Finding the strain along [11-20] under uniaxial stress that gives CaCN2 (R-3m) a chosen volume per atom

This section looks for the strain along [11-20] under uniaxial stress at which the volume per atom of CaCN2 (R-3m) comes to 14.25 Å³ (to within 0.02 Å³). The calculations use SCAN in VASP 6.6.1. Only the settings -2.4, -1.2, 0, +1.2 and +2.4 % are available for calculation.

At 0 %, the starting point, the result is 14.36 Å³.

As things stand the result is too high. We know that stretching a crystal usually gives it more volume, and this points towards −1.2 %. That setting gives 14.26 Å³. This is within the tolerance of the target, and the search is complete.